The question for this part of the work was at what pressure the density of TaNbN2 (C2/m) comes to 11.80 g/cm³, within 0.01 g/cm³. We answered it with r2SCAN calculations in VASP. Our runs are restricted to 0, 1.5, 3 and 6 GPa, which means any answer must come from among these points.

At 1.5 GPa, the first calculation returned 11.64 g/cm³. The value obtained so far was too low, and since pressure raises the density, the search moved to 6 GPa, which gave 11.80 g/cm³. The result matches the target of 11.80 g/cm³ within the tolerance, and with two runs made the search was finished.